# Matching a target volume per atom within crystals of space group C2/m

I look for a volume per atom of 32.1 Å³, within 0.7 Å³, among 13 crystals of space group C2/m. Each candidate is calculated separately with PET-MAD-S 1.6 in UPET.

Each candidate with its known mean atomic mass:

| candidate | mean atomic mass (u) |
|---|---|
| V2W3 | 131 |
| ZrHf3N4 | 85 |
| GaAlN2 | 31 |
| Ba2GeSnF12 | 43 |
| Pb5Te2Se3 | 153 |
| Sn5PbSe6 | 106 |
| YSc2In3N6 | 51 |
| TiVSi4 | 35 |
| ZrTaNbN3 | 68 |
| ZrHf2SnS8 | 69 |
| AlGaTe3 | 96 |
| TaNb5N6 | 61 |
| Co3NiSi8 | 38 |

Previous results for crystals of space group C2/m link mean atomic mass and volume per atom. Those with a higher mean atomic mass mostly have a larger volume per atom, and I choose on that basis. First candidate: TiVSi4. Result: 13.4 Å³. Too low a result was obtained, and the next candidate, V2W3, was picked for its higher mean atomic mass of 131 u. Its result is 15.0 Å³. That is below the target. Next is Pb5Te2Se3, with a higher mean atomic mass of 153 u. Result: 31.8 Å³. That is the crystal sought. I needed three runs to find it.